We look for the share of Ir replaced by Cu at which the lattice parameter a of Ir (fcc) reaches 3.63 Å, within 0.02 Å, and answer this with r2SCAN calculations in VASP 6.6.1. We restrict the search to 0, 25, 50, 75 and 100 %, since the setup allows runs at these settings only.

The first result is 3.58 Å, at 100 %. At the outermost setting the first run gives a value that is too low. The remaining candidates all lie on one side, and the next run, with 75 %, gives 3.66 Å. Neither 75 % nor 100 % reaches the tolerance, although 3.63 Å lies between their results. The search therefore stops with 75 % as the nearest setting, giving 3.66 Å, and estimates by a straight line that the target falls at about 84 %.